Finding the biaxial strain in the (0001) plane that sets the density of Al2GaAs3 (P3m1)

The aim is to find the biaxial strain in the (0001) plane at which Al2GaAs3 (P3m1) has a density of 4.018 g/cm³ within 0.005 g/cm³, using SevenNet-0 calculations in SevenNet 0.13.0. Runs are available only at 0, +0.5, +1 and +1.5 %.

At 0 %, the starting point, the result is 4.088 g/cm³.

The result so far is too high. Since stretching a crystal usually lowers its density, the next run uses +1 %, which gives 4.033 g/cm³.

From the last two runs, a straight line places the target at roughly +1.27 %, so the nearest available setting, +1.5 %, is run next and gives 4.006 g/cm³.

The search ends without a match. Results for +1 % and +1.5 %, adjacent settings, lie on either side of 4.018 g/cm³, both outside the tolerance. The nearest is +1.5 % at 4.006 g/cm³. Interpolating linearly gives about +1.28 %.

The runs described above are summarized below in chronological order.

<table>
<tr><th>strain (%)</th><th>density (g/cm³)</th></tr>
<tr><td>0</td><td>4.088</td></tr>
<tr><td>1</td><td>4.033</td></tr>
<tr><td>1.5</td><td>4.006</td></tr>
</table>